# Screening films that contain tin by electron affinity

We are looking among 14 films that contain tin for one with an electron affinity of 5.2 eV, give or take 0.1 eV. Candidates are calculated one by one with PBEsol in GPAW. Here is the mean nearest-neighbour distance of each candidate, taken from earlier calculations:

```
candidate          crystal structure    film  mean nearest-neighbour distance (Å)
ZnSnP2(110)                    I-42d   4.0 Å                                2.355
GeSnO4(001)                  P-42_1m  18.3 Å                                1.935
Sn4Pb2Te3Se3(110)               P2/m  11.3 Å                                2.870
Ge4SnTe5(010)                     Cm   8.4 Å                                2.797
ZnSnO3(0001)                     R-3  18.7 Å                                2.002
Na4SnS4(001)                 P-42_1c  13.9 Å                                2.571
SnO2(001)                     rutile   6.4 Å                                1.983
SnGeSiC(11-20)                   R3m   7.4 Å                                2.052
SnS(110)                   rock salt  12.2 Å                                2.647
Sn2SeS3(110)                    Imm2  15.7 Å                                2.562
BaSnS2(010)                   P2_1/c  12.1 Å                                2.683
Cs2SnCl6(110)                  Fm-3m  11.0 Å                                2.692
SnPb2TeSe2(010)                 Imm2   9.3 Å                                2.937
GeSnTeSe(010)                     Cm  10.4 Å                                2.688
```

Among films that contain tin, those with a larger mean nearest-neighbour distance mostly have a smaller electron affinity, judging by earlier results. That shapes which candidate we try.

1. We start with BaSnS2(010). Its electron affinity is 2.0 eV.
2. That is too low, so we move to a crystal with a smaller mean nearest-neighbour distance: GeSnO4(001), at 1.935 Å. It gives 5.7 eV.
3. A straight line through the last two results puts the target at a mean nearest-neighbour distance of about 2.036 Å. Of the crystals left, SnGeSiC(11-20) comes nearest, at 2.052 Å, and it gives 4.4 eV.
4. The straight line through the two most recent results hits the target at about 1.980 Å in mean nearest-neighbour distance. Nearest remaining is SnO2(001), at 1.983 Å, giving 6.1 eV.
5. Linear estimate from the last two results: a mean nearest-neighbour distance of about 2.020 Å. Among the candidates left, ZnSnO3(0001) is closest (2.002 Å) and gives 5.2 eV.

So this is the one, and the search ends here.